**Finding the biaxial strain in the (10-10) plane that sets the mean nearest-neighbour distance of Sn4SeS7 (R3m)**

At which biaxial strain in the (10-10) plane does the mean nearest-neighbour distance of Sn4SeS7 (R3m) reach 2.582 Å, within 0.001 Å? Calculations with PET-MAD-S 1.6 in UPET answer this. Only the values -2.4, -1.6, -0.8 and 0 % can be sampled in the calculations.

The first run, at 0 %, gives 2.590 Å.

The value so far is too high. We know that stretching a crystal usually moves its atoms apart. The next run therefore used -0.8 %. It gave 2.582 Å.

This is within the tolerance of the target. The search ends here.